Finding the shear strain between [1-100] and [0001] that gives Sc3Al2N5 (R-3m) the wanted minimum direct gap

Using PBEsol in Quantum ESPRESSO, I searched for the shear strain between [1-100] and [0001] at which the minimum direct gap of Sc3Al2N5 (R-3m) equals 1.40 eV, within a tolerance of 0.01 eV. Only the settings 0, +1.5, +3 and +4.5 % can be run, and no values in between.

The starting point was 0 %, where the result was 1.44 eV. With the extreme setting of the first run giving too high a result, every remaining candidate lay on a single side of it. Of these, +1.5 % was tried next, and the calculation returned 1.40 eV. As this is within the tolerance, no further runs were needed. The search took two runs in total.